### Search for the biaxial strain in the (0001) plane that gives InGaZnO4 (R3m) a target mean nearest-neighbour distance

The question is at which biaxial strain in the (0001) plane the mean nearest-neighbour distance of InGaZnO4 (R3m) reaches 2.0172 Å, within 0.0002 Å. Calculations with CHGNet 0.3.0 in the chgnet package answer it. Only the settings -2, -1, 0, +1 and +2 % are available for runs.

Run 1: 0 %. Result: 2.0135 Å. The last result was too low. It follows from physics that stretching a crystal usually moves its atoms apart. The search accordingly proceeds to +1 %. The run gives 2.0165 Å. The result moved toward the target but did not reach it. So the search continues to +2 %. It gives 2.0171 Å. The target of 2.0172 Å is met within the tolerance. The search stops here.

Below, the runs are listed in the order in which they were carried out.

| strain (%) | mean nearest-neighbour distance (Å) |
|---|---|
| 0 | 2.0135 |
| 1 | 2.0165 |
| 2 | 2.0171 |